ZrHfSe2O2 (Pmm2): pressure required for a target minimum direct gap

Aim: find the pressure at which ZrHfSe2O2 (Pmm2) has a minimum direct gap of 0.80 eV, within 0.01 eV. Calculations with vdW-DF-cx in SIESTA. Settings that can be run are limited to 0, 2.5, 5 and 10 GPa.

Initial setting 0 GPa. Result: 0.75 eV. The starting setting was the end of the available range, and its value was too low. The search can move in one direction only. Next: 5 GPa, giving 0.80 eV. The target was 0.80 eV, and this result is within tolerance. Done.